# Tuning the pressure of Rh (fcc) through the uniaxial strain along z

This search looks for the uniaxial strain along z that gives Rh (fcc) a pressure of −5.7 GPa, within 0.5 GPa. Each run is a calculation with PBEsol in the unnamed plane-wave code. Runs were possible at a fixed set of values, namely -3, -2.5, -2, -1.5, -1, -0.5, +0.5, +1, +1.5, +2, +2.5 and +3 %.

The search begins at −3 %, which gives 9.8 GPa. So far the value is too high. Physics tells us that stretching a crystal lowers the pressure in it. That points the search toward −2 %. The run there gives 6.3 GPa. By a linear estimate, the target lies near +1.43 %. The next run uses the closest setting, +1.5 %. It returns −4.2 GPa. A linear estimate from the last two runs puts the target near +2.00 %. We run at +2 %, the nearest setting. The result is −5.5 GPa. That is within the tolerance, so the search ends here.

The table below lists every run described above, in the order in which it was made.

| strain (%) | pressure (GPa) |
|---|---|
| −3 | 9.8 |
| −2 | 6.3 |
| 1.5 | −4.2 |
| 2 | −5.5 |